At which strain along [0001] under uniaxial stress does the minimum direct gap of BP (wurtzite) reach 3.44 eV, within 0.01 eV? This question is answered by calculations with HSE06 in PySCF. The geometries entering these calculations come from an earlier relaxation with r2SCAN. Runs are available at -3.6, -2.4, -1.2 and 0 % and at no other settings.

The run at 0 % serves as a starting point and gives 3.67 eV. An initial value above the target, obtained at the limit of the range, left settings on only one side to try. Next was -1.2 %: 3.59 eV. A linear estimate from the last two runs places the target near -3.4 %. We therefore run at -3.6 %, the closest setting available, and obtain 3.44 eV. The result falls within the tolerance, and the search stops after three runs.